**Identification of a crystal with a specified bulk modulus among crystals of space group Pa-3**

A crystal with a bulk modulus of 107.37 GPa, within a tolerance of 8.00 GPa, is sought among 11 crystals of space group Pa-3. Calculations are performed one crystal at a time, with PBEsol in VASP.

Values of formation energy from earlier calculations are given for all candidates in the following table.

```
candidate  formation energy (eV/atom)
IrO2                           -0.821
RuO2                           -1.111
NiAs2                          -0.291
AlSb                           -0.026
FeSe2                          -0.450
TiO2                           -2.947
OsTe2                          -0.115
OsSe2                          -0.248
PdP2                           -0.487
CoSb2                          -0.077
SiP2                           -0.212
```

The choice of candidates is guided by earlier results for crystals of space group Pa-3, in which a higher formation energy mostly goes with a lower bulk modulus. OsSe2 was calculated first and yielded 181.84 GPa. Since the value was above the target, AlSb was tried next, with a higher formation energy of -0.026 eV/atom. The result was 53.89 GPa. Joining the last two results by a straight line, the target corresponds to a formation energy of approximately -0.119 eV/atom. The calculation for OsTe2, the nearest remaining candidate at -0.115 eV/atom, gave 148.64 GPa. To bring the value down, the search moved to a higher formation energy: CoSb2, with -0.077 eV/atom, gave 112.29 GPa. The result lies within the tolerance, and the crystal is taken as the one that was looked for.